I looked for a crystal with a density of states near the Fermi level of 0.4 states/eV per atom, within 0.1 states/eV per atom, among 9 crystals of the Cu3Au type, working through them one at a time with PBEsol in VASP 6.6.1.

The table below lists the mean nearest-neighbour distance of each candidate, taken from earlier calculations.

```
candidate  mean nearest-neighbour distance (Å)
PdIr3                                     2.72
CoCu3                                     2.51
VMn3                                      2.50
Ru3Sb                                     2.76
LaPd3                                     2.93
Al3Au                                     2.84
V3Ge                                      2.65
PdMo3                                     2.77
Fe3Ag                                     2.61
```

For crystals of the Cu3Au type, earlier results show the mean nearest-neighbour distance and density of states near the Fermi level mostly move in opposite directions: where the mean nearest-neighbour distance is larger, the density of states near the Fermi level is mostly lower. That guided the choice.

To begin with I took PdIr3, which gave 1.6 states/eV per atom.

That is too high, so next I took a crystal with a larger mean nearest-neighbour distance: LaPd3, whose mean nearest-neighbour distance is 2.93 Å. It gave 0.2 states/eV per atom.

That is too low, so next I took a crystal with a smaller mean nearest-neighbour distance: Al3Au, whose mean nearest-neighbour distance is 2.84 Å. It gave 0.4 states/eV per atom.

This is therefore the crystal the search was meant to find, reached after three runs.